## Screening crystals of four elements for a target density

The question is which of 12 crystals of four elements reaches a density of 12.953 g/cm³, within 0.300 g/cm³. Each candidate is calculated in turn, with PET-OMAD-S in UPET.

The mean atomic mass is already known for each candidate:

| candidate | mean atomic mass (u) |
|---|---|
| In4Sb2AsP (R3m) | 101 |
| CdGeAs4P2 (P-6m2) | 68 |
| ScVSiGe (Pmc2_1) | 49 |
| Pd2Pt2SiGe3 (I4mm) | 106 |
| Cd4HgRh2Si (R3m) | 111 |
| La2ZnNiO6 (R-3) | 50 |
| ScTaGa2Si2 (C2) | 70 |
| Pt2Ir2Si3Ge (Pm) | 116 |
| Al2GaInSb4 (Pm) | 91 |
| Be3CdSe3S (R3m) | 51 |
| ZrTi3Ni4Sn4 (P-43m) | 79 |
| Ta2WMo2C5 (P3m1) | 80 |

Earlier data on crystals of four elements: mean atomic mass and density mostly rise together. So a higher mean atomic mass points to a higher density. This guides the selection.

Start with CdGeAs4P2. The run gives 6.017 g/cm³.

This is too low. The next choice is Pt2Ir2Si3Ge, whose mean atomic mass is higher, at 116 u. It gives 13.067 g/cm³.

The result is within the tolerance. This crystal is the answer. The search took two runs.